A wanted volume per atom within a set of crystals that contain indium

We have 11 crystals that contain indium and want one with a volume per atom of 27.811 Å³, give or take 0.700 Å³. The volume per atom is calculated with optB88-vdW, using SIESTA, for one crystal at a time.

The mean atomic mass of all candidates is known beforehand and is given in the table.

| candidate | structure | mean atomic mass (u) |
|---|---|---|
| In4BrCl3 | P4/mmm | 80.7 |
| YInSi2O7 | C2 | 33.8 |
| Ga2In2As3P | R3m | 78.1 |
| InB3N4 | Imm2 | 25.4 |
| ScIn3O6 | R3 | 48.5 |
| In5As3P2 | R3m | 86.1 |
| InCuBr4 | C2/m | 83.0 |
| NbInO4 | P-4m2 | 45.3 |
| ScAl3In2N6 | P31m | 36.6 |
| Ga3InSe2S2 | P3m1 | 68.3 |
| In2Si2O7 | C2/m | 36.2 |

We can use what is known about crystals that contain indium. In earlier results, those with a higher mean atomic mass mostly had a larger volume per atom, and we choose the next candidate accordingly.

The first candidate is Ga2In2As3P, and its volume per atom comes out as 26.343 Å³.

Too low. We therefore choose In4BrCl3, with a higher mean atomic mass of 80.7 u, and obtain 28.375 Å³.

At 28.375 Å³, In4BrCl3 meets the target of 27.811 Å³, and the search ends after two runs.